**Choosing the strain along [11-20] under uniaxial stress at which Ga2TeSe (P3m1) attains a required uniaxial stress**

We want the strain along [11-20] under uniaxial stress at which Ga2TeSe (P3m1) has a uniaxial stress of −1.0 GPa, within 0.1 GPa. To find it, runs are made with MACE-MPA-0+D3(BJ) in MACE 0.3.16. The choice of settings is limited to -1.6, -0.8, +0.8 and +1.6 %, and no further values can be calculated.

The search starts at +0.8 %. The result there is 0.5 GPa. The value so far is too high. Since more stretching needs more tensile stress, the next setting to try is −0.8 %, which gives −0.5 GPa. Drawing a straight line through the last two results, we expect the target at about −1.60 %. The nearest setting we can use is −1.6 %. It gives −1.0 GPa. With −1.0 GPa at −1.6 %, the result is close enough to −1.0 GPa, and the search ends after three runs.